Which biaxial strain in the (0001) plane gives Zn2SiSnO6 (R3) a volume per atom of 10.50 Å³, within 0.02 Å³? Runs with rigid-ion Morse in LAMMPS settle this. The available settings are 0, +0.8, +1.6 and +2.4 %. Runs cannot be performed anywhere else.

Starting at 0 %, the calculation gives 10.13 Å³.

The value so far is too low. Since stretching a crystal usually gives it more volume, the next setting to try is +1.6 %, which gives 10.37 Å³.

Linearly, the target would lie at about +2.47 %. The closest setting available is +2.4 %. It gives 10.51 Å³.

That lies within the tolerance, and the search is complete after three runs.